**Search over the pressure for a specified mean nearest-neighbour distance in AlAu2 (I4/mmm)**

The aim here is to find the pressure at which AlAu2 (I4/mmm) has a mean nearest-neighbour distance of 2.68 Å, within 0.01 Å, using PBEsol calculations in VASP. Only the settings 0, 4, 8, 12 and 16 GPa are available for runs in this workflow.

Starting at 0 GPa gives a value of 2.72 Å. Because pressure usually brings the atoms closer together and the current value is too high, the workflow selects 4 GPa as the next setting. It returns 2.70 Å.

A straight line through the last two runs reaches the target at about 8.0 GPa. The nearest available setting is 8 GPa, which gives 2.68 Å. This lies within the tolerance, so the search ends.